From a set of 10 crystals that contain silicon, a crystal with a band gap of 2.7 eV, allowing a deviation of 0.1 eV, is to be found. Each candidate is calculated individually in Quantum ESPRESSO at the LDA level. The crystal structures used here had been relaxed beforehand with PBE. Known values of the mean atomic mass for the candidates are collected in the table below.

| candidate | structure | mean atomic mass (u) |
|---|---|---|
| Pd2PtIrSi4 | Pm | 89 |
| NbMo2Si6 | C2/m | 50 |
| Si2SnCO8 | C2 | 26 |
| Si2GeSnO8 | Amm2 | 31 |
| Ti2PdPtSiGe | Pmm2 | 83 |
| Si3PbO8 | Cmmm | 35 |
| In2SiGeO7 | Cm | 40 |
| NiPt2IrSi4 | Pm | 94 |
| Co2PdPtSi2Ge2 | Pm | 78 |
| ZnAg2SiSe4 | C2 | 78 |

In earlier results for crystals that contain silicon, the band gap is mostly smaller when the mean atomic mass is higher. The selection of candidates is based on this.

As the first candidate, In2SiGeO7 is calculated, and its band gap comes out as 2.1 eV. This result is below the target, so a crystal with a lower mean atomic mass is taken next: Si2SnCO8, whose mean atomic mass is 26 u. It gives 2.8 eV. Since 2.8 eV, obtained for Si2SnCO8, is within the accepted tolerance, Si2SnCO8 is taken as the result of the search.